For 9 crystals of two elements, the question is which one has an elastic constant C11 of 466 GPa within 6 GPa. Runs use PET-MAD-S 1.6+D3(BJ) with UPET, one crystal at a time. The table lists the mean nearest-neighbour distance of every candidate, taken from earlier calculations.

```json
[
  {"candidate": "WO2", "structure": "P6_3/mmc", "mean nearest-neighbour distance (Å)": 2.0423},
  {"candidate": "InN", "structure": "wurtzite", "mean nearest-neighbour distance (Å)": 2.1528},
  {"candidate": "CdSe", "structure": "zinc blende", "mean nearest-neighbour distance (Å)": 2.6413},
  {"candidate": "AlP", "structure": "R-3m", "mean nearest-neighbour distance (Å)": 2.3030},
  {"candidate": "ZnS", "structure": "zinc blende", "mean nearest-neighbour distance (Å)": 2.3217},
  {"candidate": "AlP", "structure": "zinc blende", "mean nearest-neighbour distance (Å)": 2.3601},
  {"candidate": "InSe", "structure": "P-6m2", "mean nearest-neighbour distance (Å)": 2.6430},
  {"candidate": "Mg2Ge", "structure": "antifluorite", "mean nearest-neighbour distance (Å)": 2.7391},
  {"candidate": "SrSe", "structure": "rock salt", "mean nearest-neighbour distance (Å)": 3.1163}
]
```

Within crystals of two elements, earlier data link a larger mean nearest-neighbour distance with a lower elastic constant C11 in most cases. This guides the choice, and the rule is not applied beyond crystals of two elements. The first candidate is InN, with an elastic constant C11 of 224 GPa. The result falls short of the target. Next is WO2, whose mean nearest-neighbour distance is smaller at 2.0423 Å, and it gives 463 GPa. This matches the target of 466 GPa within the tolerance, so the crystal is the one looked for.